We want to find the strain along [1-100] under uniaxial stress at which HfTiCN (R3m) has a volume per atom of 11.15 Å³, to within 0.01 Å³, using MACE-MPA-0 calculations in MACE. Calculations are available only at the following settings: 0, +1.2, +2.4 and +3.6 %.

We begin at 0 % and obtain 11.00 Å³. With the result too low, we can rely on a simple physical fact: stretching a crystal usually gives it more volume. The setting that this suggests next is +1.2 %, and it gives 11.07 Å³.

The last two runs, joined by a straight line, suggest about +2.6 %. We therefore try +2.4 %, the nearest available setting, which gives 11.15 Å³. Since this agrees with 11.15 Å³ within the tolerance, the search is complete after three runs.